KLaHfTiO6 (F-43m): reaching a set change in volume per atom by adjusting pressure

For KLaHfTiO6 (F-43m), I want to know at which pressure the change in volume per atom equals -1.098 % to within 0.100 %. I run VASP 6.6.1 with PBEsol at a series of settings to find out. I can only run calculations at the following settings: 2, 4, 6 and 8 GPa.

My first calculation was at 6 GPa. The result is -2.955 %. The value is below the target, and with a single point I cannot tell which way to move. I tried 4 GPa next and got -2.021 %. From a straight line through the two most recent points, the target should be near 2.0 GPa. Running at 2 GPa, the closest available setting, gives -1.036 %. Since this is within the tolerance, no further runs were needed.

The following table gathers the runs discussed above, listed in the sequence in which I performed them.

```
pressure (GPa)	change in volume (%)
6	-2.955
4	-2.021
2	-1.036
```